**Ionisation energy of ZnGeN2 (Pna2_1) as a function of thickness of a film with (100) faces**

Calculations with PBEsol in Quantum ESPRESSO locate the thickness of a film with (100) faces that brings the ionisation energy of ZnGeN2 (Pna2_1) to 5.56 eV, within 0.01 eV. Values exist only at 5.4, 8.2, 10.9 and 13.6 Å, with no intermediate settings.

The first run, at 13.6 Å, gives 5.53 eV. The next run uses 10.9 Å and gives 5.56 eV. It lies on the only remaining side, because the first run, at an extreme setting, was too low. The target of 5.56 eV is thus met within the tolerance.